The aim is to find the share of Zn replaced by Cd at which Mg3Zn5S8 (Pm) has a Poisson's ratio of 0.387, within 0.001. The runs were made with PET-OMAD-S+D3(BJ) in UPET 0.3.1. Only the settings 20, 60, 80 and 100 % are available for runs.

The first run, at 60 %, gives 0.372. This lies below the target. To see which way the value moves, a second run is made at 80 %, which gives 0.380. Drawing a straight line through the two latest points puts the target at roughly 98 %. At 100 %, the nearest available setting, the result is 0.387. At 100 %, the value of 0.387 meets the target of 0.387, after three runs.